For Ti2Pt2SiGe (P-4m2), the goal is a mean nearest-neighbour distance of 2.514 Å within 0.001 Å, and the strain along [100] under uniaxial stress that gives it is sought through PET-OMAD-S calculations in UPET. Runs are possible at -3.6, -2.4, -1.2 and 0 % only, so the answer has to be one of these settings.

Starting at 0 %, the calculation gives 2.537 Å. With the value too high, the choice of the next setting follows from the fact that stretching a crystal usually moves its atoms apart. It is -1.2 %, with a result of 2.528 Å. Linear estimation from the last two runs gives about -3.1 %. At -3.6 %, the closest setting available, the result is 2.514 Å. Here the target of 2.514 Å is met within the tolerance, after three runs in total.